Among 11 crystals of space group I-42d, which one has a band gap of 2.69 eV, within 0.10 eV? I find out with r2SCAN calculations in VASP 6.6.1, one crystal at a time. All calculations start from structures relaxed with another method, PBE. I list the known mean atomic mass for each candidate here.

| candidate | mean atomic mass (u) |
|---|---|
| KLiF2 | 21.0 |
| InAlN2 | 42.5 |
| InCuTe2 | 108.4 |
| SnO2 | 50.2 |
| CdSiAs2 | 72.6 |
| InAgS2 | 71.7 |
| ScCuSe2 | 66.6 |
| LiInTe2 | 94.2 |
| InAgSe2 | 95.2 |
| InCuSe2 | 84.1 |
| CuSnP2 | 61.1 |

For crystals of space group I-42d, a higher mean atomic mass has mostly gone with a smaller band gap in earlier results, and this guides my choice.

My first calculation is for InCuSe2, which gives 0.00 eV. Too low. The next candidate should have a lower mean atomic mass, so I pick SnO2 (50.2 u), which gives 2.75 eV. This is the crystal I was after, which ends the search.